## A survey of single layers for a prescribed in-plane Young's modulus

The search covers 12 single layers, of which one with an in-plane Young's modulus of 137.66 N/m, to within 4.00 N/m, is required. Each candidate is calculated individually with PBE in CP2K 2026.2. The table below lists the mean nearest-neighbour distance of each candidate, taken from earlier calculations.

```
candidate	mean nearest-neighbour distance (Å)
GeSnC2	1.92
BSb	2.16
TaMoTe4	2.77
W2SeS3	2.44
GeSn3C4	1.97
NbMoTe4	2.78
BP	1.85
BAs	1.96
Hf3Se2S4	2.57
GeI2	3.05
SnBiSbSe4	2.93
HfTe2	2.90
```

Earlier results for single layers show that those with a larger mean nearest-neighbour distance mostly have a lower in-plane Young's modulus, and this guides the choice of candidates. The first calculation, for BAs, gives an in-plane Young's modulus of 115.92 N/m. Being too low, this value points to a crystal with a smaller mean nearest-neighbour distance. BP, with 1.85 Å, is calculated next and gives 136.85 N/m. The result matches the target of 137.66 N/m, so this crystal is the one sought.